From a set of 11 crystals that contain mercury, a crystal with a Young's modulus of 52 GPa is sought, with a tolerance of 1 GPa. The Young's modulus is computed for one candidate at a time using PET-OMat-S in UPET.

Earlier calculations provide the mean nearest-neighbour distance for every candidate, as summarised in the following table.

\begin{tabular}{lrr}
\hline
candidate & structure & mean nearest-neighbour distance (Å) \\
\hline
Hg2PdPt3Te6 & P-3m1 & 2.70 \\
MgHg4Se5 & I-4m2 & 2.68 \\
CdHgTeSe & I-4m2 & 2.75 \\
Ac4CdHgGe2 & R-3m & 3.44 \\
MgZrHg6 & P-6m2 & 3.05 \\
LiMgHgPd & F-43m & 2.83 \\
Zn7HgTe7Se & Pm & 2.65 \\
Fe3Ni4Hg & Pmmm & 2.50 \\
Ga3InHg2Se8 & C2 & 2.51 \\
Mg3Hg3SeS5 & Cm & 2.51 \\
NaEuInHg & P4/nmm & 3.31 \\
\hline
\end{tabular}

Among crystals that contain mercury, a larger mean nearest-neighbour distance has mostly been found together with a lower Young's modulus in earlier results, and the search is directed accordingly.

1. The first calculation is carried out for Ac4CdHgGe2 and yields a Young's modulus of 37 GPa.
2. As the result is too low, a candidate with a smaller mean nearest-neighbour distance is taken next. For MgZrHg6 (3.05 Å), the calculation gives 24 GPa.
3. The result for MgZrHg6 moved away from the target, contrary to the rule of thumb, which shows that the mean nearest-neighbour distance is not the only factor. The search continues. Being below the target, this result points to a crystal with a smaller mean nearest-neighbour distance. LiMgHgPd, whose mean nearest-neighbour distance is 2.83 Å, gives 40 GPa.
4. The straight line through the two latest results reaches the target at a mean nearest-neighbour distance near 2.67 Å. MgHg4Se5, whose mean nearest-neighbour distance of 2.68 Å is the closest among those left, gives 40 GPa.
5. The value lies below the target. The search therefore moves to Zn7HgTe7Se, whose mean nearest-neighbour distance of 2.65 Å is smaller, and obtains 52 GPa.

The value agrees with the target of 52 GPa within the tolerance, so this crystal is the one being looked for.